To find which of 14 arsenic-doped crystals reaches a substitution energy of 1.9 eV within 0.4 eV, the candidates are calculated one by one with SevenNet-0 in SevenNet. Earlier calculations give the change in volume per atom of each candidate, as listed below.

```
candidate,crystal structure,defect,change in volume (%)
CoNiRuGe6,P3m1,"As-doped, cell of 36 atoms",-0.93
Si5Ge3,P3m1,"As-doped, cell of 32 atoms",-0.08
GeC,zinc blende,"As-doped, cell of 32 atoms",4.30
Ca4SiGe,P4/mmm,"As-doped, cell of 24 atoms",-0.35
PdPt3Si3Ge,Pm,"As-doped, cell of 32 atoms",0.75
UOs2Si2,I4/mmm,"As-doped, cell of 40 atoms",0.54
Ge2Sn3,R-3m,"As-doped, cell of 30 atoms",0.58
MgZn2HgS4,P3m1,"As-doped, cell of 32 atoms",0.97
Mg4Te3Se,P-4m2,"As-doped, cell of 32 atoms",0.63
CdTe,Imm2,"As-doped, +1% biaxial strain in the (110) plane, cell of 32 atoms",-0.77
MgAl2O4,Cmcm,"As-doped, cell of 70 atoms",5.52
SiC5,P3m1,"As-doped, +0.75% biaxial strain in the (0001) plane, cell of 54 atoms",0.94
Mg7ZnO8,P2/m,"As-doped, cell of 32 atoms",9.55
Ba2ZrHfO6,P4/mmm,"As-doped, cell of 30 atoms",5.40
```

Among arsenic-doped crystals, a larger change in volume per atom has mostly gone with a higher substitution energy in earlier results, and the choice of candidates follows this.

1. First, As-doped Ge2Sn3 is calculated, giving a substitution energy of 0.0 eV.
2. Since the value is too low, a crystal with a larger change in volume per atom is chosen next. This is As-doped SiC5, with 0.94 %, and it gives 1.7 eV.

With this result inside the tolerance, the search among crystals ends after two runs.